Using PW91 in SIESTA, we calculate the minimum direct gap of 8 crystals of space group R3 one by one until one reaches 1.827 eV, within 0.090 eV. The crystal structures were relaxed beforehand with PBEsol, a different method from the one used for the values here. Each candidate's mean atomic mass is known from the start and appears in the following table.

| candidate | mean atomic mass (u) |
|---|---|
| Y2GaInO6 | 45.83 |
| Sc2GaInO6 | 37.04 |
| Li2TaNbO6 | 38.37 |
| Sc2AlGaO6 | 28.26 |
| Al2GaInSe6 | 71.23 |
| TaNbAg2O6 | 58.56 |
| LiTaNbAgO6 | 48.47 |
| La2GaInO6 | 55.84 |

Within crystals of space group R3, the minimum direct gap has mostly been smaller where the mean atomic mass is higher, according to earlier results. This rule, limited to crystals of space group R3, steers the choice of candidates.

First calculated is Sc2GaInO6, and the result is 3.931 eV. Because this is too high, we try La2GaInO6, which has a higher mean atomic mass (55.84 u), and obtain 3.841 eV. Since the result lies above the target, we turn to a crystal with a higher mean atomic mass. This is Al2GaInSe6, at 71.23 u, and it gives 0.371 eV. That is too low, so the next candidate has a lower mean atomic mass: TaNbAg2O6, with 58.56 u. It gives 1.729 eV. The search stops here without a result. Applied to the results so far, the rule used in this search narrows the mean atomic mass of the wanted crystal to the interval from 55.84 u to 58.56 u. No untried candidate lies in that interval. The closest computed value is 1.729 eV, which is that of TaNbAg2O6.